Locating the biaxial strain in the (001) plane at which CoSi2 (fluorite) attains a given mean nearest-neighbour distance

We seek the biaxial strain in the (001) plane at which the mean nearest-neighbour distance of CoSi2 (fluorite) equals 2.3190 Å to within 0.0010 Å. The calculations use PW91 as implemented in Quantum ESPRESSO. Runs are limited to -1.2, 0, +1.2 and +2.4 %, and no intermediate settings are available.

At 0 %, the starting point, the result is 2.3217 Å.

So far the value is too high. It is known that stretching a crystal usually moves its atoms apart. The search therefore moves to -1.2 %, which gives 2.3158 Å.

The target of 2.3190 Å falls between the results obtained for -1.2 % and 0 %, two adjacent settings, and both miss it by more than the tolerance. The search therefore ends with 0 % as the closest setting, at 2.3217 Å. A straight line through the two results reaches the target near -0.5 %.